This part of the data set asks which of 10 crystals of space group P4/m has a bulk modulus of 159.0 GPa, within 2.0 GPa. The bulk modulus is calculated for one candidate at a time with PBEsol in the unnamed code.

Previous calculations provide the volume per atom of each candidate. They are summarised in the table below.

```
candidate  volume per atom (Å³)
Li2WSnO6                  11.24
Ta2Al3                    16.06
ReMoS6                    20.18
LuYB4C4                    9.72
Li2HfWO6                  11.47
Li2ZrWO6                  11.58
Li2WSiO6                   9.46
Li2NbBiO6                 12.02
Ta2Ga3                    15.85
Ta2In3                    19.51
```

Among crystals of space group P4/m, earlier results suggest that the bulk modulus mostly falls as the volume per atom rises. The search uses this to choose the next candidate.

The search starts with LuYB4C4, whose bulk modulus turns out to be 189.8 GPa.

That is above the target. The next candidate therefore has a larger volume per atom: Ta2Ga3, at 15.85 Å³, which gives 160.0 GPa.

This is the crystal that was looked for, found after two runs.